This section seeks the strain along [11-20] under uniaxial stress at which GaInN2 (P3m1) attains a volume per atom of 13.76 Å³, to within 0.01 Å³, using SevenNet-l3i5 as implemented in SevenNet 0.13.0. Calculations are available only at -3, -2, -1 and 0 %, so the answer can be given only in terms of these settings.

The first run, at 0 %, gives 13.88 Å³. The value obtained so far is too high, and since stretching a crystal usually gives it more volume, the next run was placed at -2 %, which gave 13.76 Å³. The result is thus within the tolerance, which concludes the search after two runs.